### Setting the pressure to reach a chosen band gap in Ge4Te3Se (Pm)

This section looks at the band gap of Ge4Te3Se (Pm). We look for the pressure where it equals 0.508 eV, within 0.020 eV. All runs use HSE06 in VASP 6.6.1. Only the following settings are possible for the runs: 0, 2, 4 and 6 GPa.

We start at 4 GPa. The result is 0.387 eV. That is too low. To find out which way to go, we make a second run at 2 GPa. The result is 0.515 eV. That is close enough to the target of 0.508 eV. The search stops here.